Finding the biaxial strain in the (100) plane that gives ZnBeTeSe (Pmm2) a target band gap

Using PBE+D3(BJ) as run in VASP 6.6.1, calculations are performed for ZnBeTeSe (Pmm2) at several values of the biaxial strain in the (100) plane until its band gap lies within 0.020 eV of 1.314 eV. Only the settings 0, +1.2, +2.4 and +3.6 % are available for the runs.

The search begins at 0 %, where the result is 1.439 eV. With the first run at an extreme setting and its value too high, all remaining choices lay on one side. Of these, +2.4 % was taken next. Its result was 1.190 eV.

By a linear estimate from the two most recent runs, the target lies at about +1.2 %. The calculation at the nearest available setting, +1.2 %, gives 1.313 eV. The value now agrees with the target of 1.314 eV within the tolerance, and the search is complete after three runs.

Each of the runs mentioned above is listed in the table that follows, in the order of calculation.

```
strain (%)  band gap (eV)
0                   1.439
2.4                 1.190
1.2                 1.313
```